LDA calculations in VASP are used to find the pressure at which BP (wurtzite) has a lattice parameter c of 5.218 Å, to within 0.005 Å. The available settings are 0, 2.5, 5, 7.5 and 10 GPa, and no runs can be made at other values.

First run at 5 GPa: 5.204 Å.

Current value: too low. It is known that pressure usually shortens the lattice parameters. This points to 2.5 GPa as the next setting, and it gives 5.227 Å.

The target of 5.218 Å falls between the results of two adjacent settings, 2.5 GPa and 5 GPa. Both miss the tolerance, so the search stops without a match. The best available is 2.5 GPa at 5.227 Å. A linear estimate places the target at about 3.5 GPa.